The question for MgZnO2 (P-6m2) is at which biaxial strain in the (10-10) plane its volume per atom reaches 10.96 Å³, within 0.01 Å³. We answer it with r2SCAN+D3(BJ) calculations in VASP. The settings available for runs are -2.25, -1.5, -0.75 and 0 %, and only those.

Starting point: -1.5 %, which gives 10.90 Å³.

So far the result is too low. We know that stretching a crystal usually gives it more volume, so that points to -0.75 % as the next setting. It gives 10.96 Å³. Good enough: it is inside the tolerance band around 10.96 Å³, so no further runs are needed.